**Adjusting the biaxial strain in the (0001) plane to set the mean nearest-neighbour distance of Zn2TeS (R3m)**

For Zn2TeS (R3m), the question is which biaxial strain in the (0001) plane brings the mean nearest-neighbour distance to 2.435 Å, within 0.001 Å. Runs with PBE in SIESTA 5.4.2 settle it. Only a discrete set of settings can be examined here, namely 0, +0.75, +1.5 and +2.25 %.

We begin at +2.25 % and obtain 2.448 Å.

It helps here to recall that stretching a crystal usually moves its atoms apart. The value obtained so far is too high, so the next run uses +0.75 %, on the side this indicates, and yields 2.435 Å.

This lies within the tolerance of the target, so the search ends after two runs.